Which strain along [010] under uniaxial stress puts the volume per atom of NiPtSi2 (Pmn2_1) at 13.404 Å³, allowing 0.005 Å³ either way? Runs with PBEsol in VASP 6.6.1 provide the answer. Runs were possible at a fixed set of values, namely -0.75, 0, +0.75 and +1.5 %.

At 0 %, the first calculation yields 13.442 Å³. The value stands too high at this point. Because stretching a crystal usually gives it more volume, the right move is clear. The search goes to -0.75 %. There it finds 13.407 Å³. That is within the tolerance, so the search ends here.